This search examines 15 crystals of four elements for a density of 5.77 g/cm³, with a tolerance of 0.20 g/cm³. Each candidate is calculated individually with SevenNet-0, using SevenNet.

The mean atomic mass of each candidate is already known and is listed below.

| candidate | structure | mean atomic mass (u) |
|---|---|---|
| CaMg2CdSe4 | Cm | 65 |
| MnFeH2O4 | Pmc2_1 | 22 |
| Ba2SrZr3O9 | Pmm2 | 52 |
| ZrHfAlN3 | Imm2 | 56 |
| RbLaSn2O6 | P4/mmm | 56 |
| LaScAl2O6 | I-42m | 33 |
| ZnAgSbO4 | I-4 | 51 |
| KHf2BiO6 | Amm2 | 70 |
| ZrTi2Pb3O9 | P4mm | 64 |
| Ca2LiRuO6 | I4/m | 28 |
| CaMgZn2O4 | P-42m | 32 |
| TiMnCo4Pb2 | P4/nmm | 94 |
| Na2MnZnSb2 | P-4m2 | 68 |
| MgZnCd2O4 | P3m1 | 47 |
| Ti2Co2SiGe | Pmn2_1 | 52 |

For crystals of four elements, earlier results indicate that the density is mostly higher where the mean atomic mass is higher. This trend is used to choose the next candidate.

The first candidate is ZrHfAlN3, with a calculated density of 8.39 g/cm³. The value is above the target. A lower mean atomic mass is therefore sought, and CaMgZn2O4 (32 u) is calculated next, giving 3.93 g/cm³. The last two results, joined by a straight line, point to a mean atomic mass of about 42 u. Calculation for the nearest remaining candidate, MgZnCd2O4 with 47 u, returns 5.38 g/cm³. A linear estimate from the last two results places the target near a mean atomic mass of 51 u. The nearest remaining candidate is ZnAgSbO4, with 51 u, which yields 4.98 g/cm³. Against the expected tendency, ZnAgSbO4 gives a value further from the target. This shows that the mean atomic mass alone does not determine the outcome, and the search proceeds. Since the result is too low, the search moves to a higher mean atomic mass. The candidate Ba2SrZr3O9, whose mean atomic mass is 52 u, gives 5.67 g/cm³. Accordingly, this is the crystal sought, and the search is concluded.